## Target mean nearest-neighbour distance for AlCo (CsCl type): a search over the biaxial strain in the (111) plane

I looked for the biaxial strain in the (111) plane at which the mean nearest-neighbour distance of AlCo (CsCl type) reaches 2.429 Å, within 0.001 Å, by calculating it with PBEsol in VASP. Only 0, +0.75, +1.5 and +2.25 % can be used as settings.

At 0 %, the first calculation yields 2.445 Å.

First run: an extreme setting, and the value is too high. There is nothing further out in that direction, so the search moves the other way. +1.5 % gives 2.429 Å. That is close enough to the target of 2.429 Å, and no further runs were needed.